We want the pressure at which SiC (zinc blende) has a volume per atom of 10.22 Å³, give or take 0.02 Å³, and find it with Tersoff in LAMMPS 22 Jul 2025. The set of possible runs is fixed: 0, 3, 6 and 9 GPa.

The first run, at 0 GPa, gives 10.36 Å³. So far the result is too high, and we know that pressure lowers the volume per atom. That points to 3 GPa as the next setting. It gives 10.22 Å³. That is close enough to the target of 10.22 Å³, and the search stops after two runs.